Search over biaxial strain in the (001) plane for Ir5Sn7 (I4mm), target density 13.049 g/cm³ within 0.030 g/cm³, using PET-OMAD-S in UPET 0.3.1. Runs are possible only at -4.5, -3, -1.5 and 0 %.

At 0 % the result is 12.599 g/cm³.

The result so far is too low, and stretching a crystal usually lowers its density. -1.5 % is therefore next and gives 12.825 g/cm³.

By a linear estimate the target lies at about -3.0 %. Next run at -3 %, the nearest setting: 13.059 g/cm³.

This meets the target: -3 %, with 13.059 g/cm³, after three runs.